The target is a minimum direct gap of 1.10 eV, within 0.06 eV, among 12 films that contain selenium. The minimum direct gap is obtained for one candidate at a time from PBE calculations in VASP.

The mean nearest-neighbour distance of each candidate is known from earlier calculations and is listed below.

| candidate | crystal structure | film | mean nearest-neighbour distance (Å) |
|---|---|---|---|
| NaSbSeS(11-20) | R3m | 10.2 Å | 2.63 |
| AlAgSeS(010) | Cc | 12.5 Å | 2.37 |
| Zn6Se5S(010) | Cm | 18.1 Å | 2.42 |
| NaBiSe2(001) | Fd-3m | 9.1 Å | 2.90 |
| TlAgSe(010) | Pnma | 4.7 Å | 2.73 |
| GaCuSe2(110) | I-42d | 6.0 Å | 2.39 |
| Cd3HgSe2S2(010) | Cm | 6.5 Å | 2.55 |
| ZnHg2SeS2(11-20) | P3m1 | 4.2 Å | 2.42 |
| ZnBeSe2(110) | I-42d | 5.8 Å | 2.25 |
| Zn3TeSeS(010) | Cm | 4.1 Å | 2.36 |
| ZnCdSe2(11-20) | P3m1 | 4.2 Å | 2.46 |
| MgZn4SeS4(11-20) | R3m | 5.9 Å | 2.33 |

The choice is guided by earlier results for films that contain selenium, in which those with a larger mean nearest-neighbour distance mostly have a smaller minimum direct gap.

The search begins with ZnBeSe2(110), which gives 2.28 eV. The result lies above the target. Moving to a larger mean nearest-neighbour distance, the next candidate is NaSbSeS(11-20), at 2.63 Å, and it gives 1.08 eV. This crystal is therefore the one sought, and the search ends.